### Search for the pressure at which SrSnO3 (Imma) reaches a target mean nearest-neighbour distance

At which pressure does the mean nearest-neighbour distance of SrSnO3 (Imma) reach 2.150 Å, within 0.002 Å? Calculations with WC in SIESTA 5.4.2 answer this. Calculations can be run at 0, 2.5, 5, 7.5 and 10 GPa only.

First run at 0 GPa: 2.161 Å. The current value is too high. It is known that pressure usually brings the atoms closer together. The next setting is therefore 2.5 GPa, giving 2.149 Å. That is close enough to the target, so the search stops here. An interpolation between runs gives about 2.29 GPa for exactly 2.150 Å.